**Finding the wanted band gap among crystals that contain silver**

Goal: among 12 crystals that contain silver, one with a band gap of 0.7 eV, within 0.1 eV. The band gap is calculated per candidate with PBE+D3(BJ) in VASP. The table below lists the formation energy of each candidate from earlier calculations.

| candidate | structure | formation energy (eV/atom) |
|---|---|---|
| AgSn3 | P-3m1 | 0.030 |
| AlAgCl4 | C2/m | -1.204 |
| Ag4I2BrCl | I4mm | -0.392 |
| Ag2ICl | P4mm | -0.398 |
| AgSn | R-3m | 0.009 |
| InAgSn | half-Heusler | 0.133 |
| AgF2 | rutile | -1.093 |
| NaGa2AgBr8 | Amm2 | -1.047 |
| LiAg2Bi | Heusler | -0.144 |
| CuAgBr2 | P-4m2 | -0.294 |
| Ag2PH2Cl | Pm | 0.129 |
| CuAgCl2 | P-4m2 | -0.292 |

Earlier results for crystals that contain silver show that those with a higher formation energy mostly have a smaller band gap. This guides the choice of the next candidate.

First we calculate Ag2ICl: the band gap is 1.3 eV. The value is too high. LiAg2Bi, with a higher formation energy of -0.144 eV/atom, comes next and gives 0.0 eV. A straight line through the last two results puts the target at a formation energy of about -0.281 eV/atom. Of those left, CuAgCl2 comes nearest (-0.292 eV/atom), and it gives 0.5 eV. Drawing a straight line through the last two results gives a formation energy of about -0.351 eV/atom for the target. Next, then, is Ag4I2BrCl (-0.392 eV/atom), with 1.0 eV. The last two results, joined by a straight line, point to a formation energy near -0.332 eV/atom. Running CuAgBr2, whose formation energy of -0.294 eV/atom is the nearest among those left, gives 0.7 eV. The result matches the target of 0.7 eV, so this is the crystal sought. The search ends after five runs.